Finding the pressure that gives a target density for TaNb4CN4 (Amm2)

Question: at what pressure does the density of TaNb4CN4 (Amm2) reach 9.46 g/cm³, within 0.02 g/cm³? I answered this with PBE calculations in VASP 6.6.1. Only 0, 4, 8 and 12 GPa can be run, and nothing in between.

The initial calculation at 0 GPa gives 9.33 g/cm³. The value so far is too low. Since pressure raises the density, the next setting to try is 8 GPa, which gives 9.57 g/cm³. A straight line through the last two runs hits the target at about 4.3 GPa. The nearest available setting is 4 GPa, which gives 9.45 g/cm³. That is within the tolerance of the target, so the search stops here after three runs.